To find the strain along [11-20] under uniaxial stress giving Ba3Ag2 (R-3) a uniaxial stress of -0.38 GPa (tolerance 0.04 GPa), a series of PBEsol calculations was carried out in VASP. Runs can be carried out at -2, -1, +1 and +2 %, and nowhere in between.

The first run, at +2 %, gives 0.38 GPa. At this stage the result is too high. It is known that more stretching needs more tensile stress, so the search moved to -1 %, which gave -0.20 GPa. The last two runs, joined by a straight line, reach the target at approximately -1.9 %. The next run is therefore at -2 %, which gives -0.40 GPa. The result is within the tolerance, and no further runs are needed.